# Setting the minimum direct gap of ZnHgS2 (P6_3mc) by pressure

The aim is to find the pressure at which ZnHgS2 (P6_3mc) has a minimum direct gap of 0.87 eV to within 0.01 eV, using r2SCAN in VASP 6.6.1. The settings open to us are limited to 0, 1.5, 3 and 4.5 GPa.

Starting at 0 GPa, we obtain 0.78 eV. Starting from an extreme setting gave a value below the target. That leaves only the settings on one side, and 3 GPa comes next, at 0.87 eV. That is within the tolerance of the target, so the search stops here.